There are 14 crystals that contain aluminium to choose from, and the goal is a minimum direct gap of 1.57 eV within 0.10 eV. Candidates are calculated in turn with LDA in FLEUR MaX-R8.1. The crystal structures were relaxed with PBE beforehand, and these calculations use those geometries.

Every candidate has a known mean atomic mass, shown in the following table.

```
candidate,structure,mean atomic mass (u)
Cs2AlCuCl6,Fm-3m,57
AlInAs2,P-4m2,73
LuAlO3,P3m1,50
Sc3AlIn2N6,C2/m,40
Al2InN3,P3m1,35
LaScAl2O6,Imm2,33
Y3AlN4,R-3m,44
YSc2Al2InN6,C2,36
LaAl2BiO6,P-3m1,50
Ti2AlNi2P,R3m,45
AlGaBi2O6,R-3,61
Al2InSb3,Imm2,89
AlN,rock salt,20
Al2S3,R-3c,30
```

Earlier results for crystals that contain aluminium show that those with a higher mean atomic mass mostly have a smaller minimum direct gap. That guides the choice of the next candidate.

The first candidate is Cs2AlCuCl6, with a minimum direct gap of 0.55 eV. To bring the value up, the next candidate has a lower mean atomic mass: Y3AlN4 (44 u). The result is 1.12 eV. The last result lies below the target. Going to a lower mean atomic mass, the choice is Sc3AlIn2N6 with 40 u, giving 1.76 eV. The closest we got was 1.76 eV for Sc3AlIn2N6. Based on the computed values and the rule the search followed, the mean atomic mass we are looking for should lie between 40 u and 44 u. There is no untried candidate in that range, so the search stops here.